### Picking out one of the crystals that contain molybdenum by its mean nearest-neighbour distance

Which of these 13 crystals that contain molybdenum has a mean nearest-neighbour distance of 2.58 Å, within 0.03 Å? I calculated the mean nearest-neighbour distance one candidate at a time with PET-MAD-S 1.6 in UPET 0.3.1.

The mean atomic mass is already known for each candidate:

\begin{tabular}{lr}
\hline
candidate & mean atomic mass (u) \\
\hline
Li2MoGeS6 (R-3) & 37 \\
RuMoN2 (R-3m) & 56 \\
Al2Mo (P4/mmm) & 50 \\
WMoSi3Ge (Amm2) & 73 \\
TiMo3 (Cmmm) & 84 \\
HfMoO5 (Cm) & 51 \\
W3Mo (R-3m) & 162 \\
NbW4MoC6 (P-6m2) & 83 \\
NbMoN2 (Imm2) & 54 \\
WMo (R-3m) & 140 \\
Ti3Mo5N8 (Pmm2) & 46 \\
CsLaMoO5 (P4/nmm) & 56 \\
WMo2TeO12 (Imm2) & 43 \\
\hline
\end{tabular}

Guide for the choice: in earlier results for crystals that contain molybdenum, those with a higher mean atomic mass mostly also have a larger mean nearest-neighbour distance.

I started with CsLaMoO5, which gives a mean nearest-neighbour distance of 2.07 Å. Too low. Going to a higher mean atomic mass, I picked WMo (140 u), which gives 2.71 Å. That's too high, so next is a crystal with a lower mean atomic mass: TiMo3, at 84 u. It gives 2.72 Å. With TiMo3, the result moved off target despite its mean atomic mass. The search goes on. Since the result was too high, the search moved to WMoSi3Ge, a crystal with a lower mean atomic mass of 73 u. Its value was 2.59 Å. This crystal fits the target of 2.58 Å. The search ends here.